At which biaxial strain in the (0001) plane does the in-plane stress of Si3N4 (P31c) come to -6.8 GPa? The tolerance is 1.0 GPa. Runs are done with PET-OMAD-S+D3(BJ) in UPET. The available settings are -3, -1.5, +1.5 and +3 %. No others can be run.

Run 1, at -3 %: -13.8 GPa. The result is too low. From physics, more stretching needs more tensile stress. That points to +1.5 % as the next setting. +1.5 % gives 6.8 GPa. A straight line through the last two runs reaches the target at about -1.5 %. The nearest available setting is -1.5 %. It gives -7.0 GPa. The target was -6.8 GPa. This result is within the tolerance. No further runs are needed.